### Finding the pressure at which CoRh (R-3m) reaches a set volume per atom

Sought is the pressure that brings the volume per atom of CoRh (R-3m) to 11.928 Å³, to within 0.030 Å³, as calculated with PBEsol in GPAW. At settings other than 0, 4, 8 and 12 GPa, no runs are possible.

At 0 GPa, the first run gives 12.341 Å³. The value so far is too high. Since pressure lowers the volume per atom, the next setting is 4 GPa, which gives 12.132 Å³. Drawing a straight line through the last two results puts the target at about 7.9 GPa, so 8 GPa is run next and gives 11.934 Å³. That result is close enough to the target of 11.928 Å³, and the search stops after three runs.